**Matching a wanted transverse speed of sound within a set of crystals of space group P4/mmm**

We search among 12 crystals of space group P4/mmm for one with a transverse speed of sound of 4.00 km/s. A difference of 0.10 km/s is allowed. Each candidate is calculated in turn with SevenNet-0 in SevenNet 0.13.0. Each candidate's mean atomic mass is known in advance. It is listed below.

| candidate | mean atomic mass (u) |
|---|---|
| Ti2CN | 30.44 |
| TaCo2Rh | 100.43 |
| CaMgSe2 | 55.58 |
| NbMoSi4 | 50.20 |
| HfSnSO2 | 72.25 |
| Sc3GaN4 | 32.58 |
| Al2CoRu | 53.49 |
| NbCo2Ru | 77.96 |
| BaHfSnPbO6 | 73.77 |
| MgZnTe2 | 86.22 |
| FeNiPt2 | 126.17 |
| SnPbSO2 | 77.99 |

The mean atomic mass helps us here. In earlier results for crystals of space group P4/mmm, crystals with a higher mean atomic mass mostly had a lower transverse speed of sound.

Our first choice is FeNiPt2. The calculated transverse speed of sound is 2.09 km/s. This lies below the target. So we move to a lower mean atomic mass. SnPbSO2 has 77.99 u and gives 2.61 km/s. The value is below the target. Next comes NbMoSi4, whose mean atomic mass is lower at 50.20 u. The result is 3.15 km/s. This is too low. So we pick a crystal with a lower mean atomic mass: Ti2CN, with 30.44 u. It gives 5.57 km/s. The value is above the target. Next comes Sc3GaN4, whose mean atomic mass is higher at 32.58 u. The result is 5.05 km/s. After five runs, the search stops. The results and the search rule point to a mean atomic mass between 32.58 u and 50.20 u. None of the remaining candidates lies there. The nearest value came from NbMoSi4: 3.15 km/s.